**Screening crystals of the CdI2 type for a target volume per atom**

The study searches 10 crystals of the CdI2 type for one with a volume per atom of 16.73 Å³, within 0.40 Å³. We compute the volume per atom for one candidate after another, using AM05 in SIESTA. The following table lists the mean atomic mass, known beforehand for every candidate.

| candidate | mean atomic mass (u) |
|---|---|
| NbMo2 | 95 |
| Li2F | 11 |
| V2C | 38 |
| PtTe2 | 150 |
| Ag2F | 78 |
| NiTe2 | 105 |
| CoTe2 | 105 |
| Nb2C | 66 |
| Ta2C | 125 |
| WMo2 | 125 |

The search draws on earlier results for crystals of the CdI2 type, in which the volume per atom is mostly larger where the mean atomic mass is higher.

For NiTe2, the first candidate, we obtain a volume per atom of 22.31 Å³. The result exceeds the target. We therefore pick Nb2C, whose mean atomic mass is lower at 66 u, and obtain 13.80 Å³. From a linear estimate, the target lies at a mean atomic mass of about 79 u. Among the candidates left, Ag2F is closest with 78 u, giving 14.77 Å³. Too low. The next candidate, NbMo2, has a higher mean atomic mass (95 u) and yields 16.45 Å³. It is the crystal the search is after, so no further candidate is checked.